### Search for a given bulk modulus among crystals of space group Cm that contain nitrogen

The search looked for a bulk modulus of 242 GPa, within 5 GPa, among 10 crystals of space group Cm that contain nitrogen. Each candidate was calculated in turn in UPET 0.3.1 at the PET-MAD-S 1.6 level. The following table lists the volume per atom of every candidate, as obtained in earlier calculations.

| candidate | volume per atom (Å³) |
|---|---|
| In6Sb2As2PN | 27.2 |
| Al2GaSbN2 | 14.7 |
| Al3Ga3P2N4 | 13.5 |
| Zr2WMo3N6 | 10.9 |
| Al3Ga2InPN5 | 12.9 |
| Y3Sc2AlN6 | 12.6 |
| W2MoN3 | 10.1 |
| Al2GaPN2 | 13.4 |
| Al2GaAsN2 | 13.8 |
| Al3Ga2InN6 | 11.5 |

The choice of candidates followed earlier results for crystals of space group Cm that contain nitrogen, in which a larger volume per atom mostly came with a lower bulk modulus.

For the first candidate, W2MoN3, the result was 321 GPa.

The value lay above the target, so Al2GaAsN2, with a larger volume per atom (13.8 Å³), followed. It gave 142 GPa.

The straight line through the last two points reached the target at a volume per atom near 11.7 Å³. The next candidate was therefore Al3Ga2InN6, whose volume per atom is 11.5 Å³. It gave 190 GPa.

The value lay below the target, so Zr2WMo3N6, with a smaller volume per atom (10.9 Å³), followed. It gave 261 GPa.

After four runs, the search ended without a match. The results so far and the rule that guided the search placed the volume per atom of the wanted crystal between 10.9 Å³ and 11.5 Å³, but none of the untried candidates fell in that range. The closest result was that of Zr2WMo3N6, at 261 GPa.